**Choosing the biaxial strain in the (010) plane at which Si2Ge7Sn3 (Cm) attains a required in-plane stress**

This section looks for the biaxial strain in the (010) plane at which the in-plane stress of Si2Ge7Sn3 (Cm) comes to −1.2 GPa (to within 0.2 GPa). The calculations use PET-OMat-S in UPET. The choice of settings is limited to -2, -1, +1 and +2 %, and no further values can be calculated.

The first run, at +2 %, gives 2.1 GPa.

As things stand the result is too high. We know that more stretching needs more tensile stress, and this points towards −1 %. That setting gives −1.1 GPa. That is close enough to the target to count, and the search ends here.